Finding the strain along [010] under uniaxial stress that sets the minimum direct gap of Na4Mg2SeS3 (Fmm2)

The task is to find the strain along [010] under uniaxial stress at which Na4Mg2SeS3 (Fmm2) has a minimum direct gap of 4.23 eV, within 0.01 eV. Each trial is a PBE0@PBE calculation in GPAW. The crystal structures had been relaxed beforehand with PBEsol. Only the settings 0, +1.5, +3 and +4.5 % can be computed. Intermediate values are not available.

The opening run is made at 0 %, and it returns 4.31 eV. The opening run, at an extreme setting, gave too high a value. That leaves settings on a single side. Next is +1.5 %, with a result of 4.29 eV. Not far enough yet, although the direction is right. A run further on, at +4.5 %, returns 4.16 eV. From a linear estimate, about +2.9 % should hit the target. The closest available setting is +3 %, and its result is 4.23 eV. That result is close enough to the target of 4.23 eV, and the search ends after four runs.